This search concerns HfTi3NbN5 (Imm2): which share of Ti replaced by Zr gives a Poisson's ratio of 0.3174, within 0.0007? Each run is a MACE-MPA-0 calculation in MACE 0.3.16. The settings available for the runs are 0, 33.3, 66.7 and 100 %, and no others.

The first run, at 33.3 %, gives 0.3024. Too low so far. To learn which way to move, we add a run at 100 %, which gives 0.3188. Between 33.3 % and 100 % the value crosses the target, so we place the next run at 66.7 %. The result is 0.3171. This is within the tolerance, so the search ends here.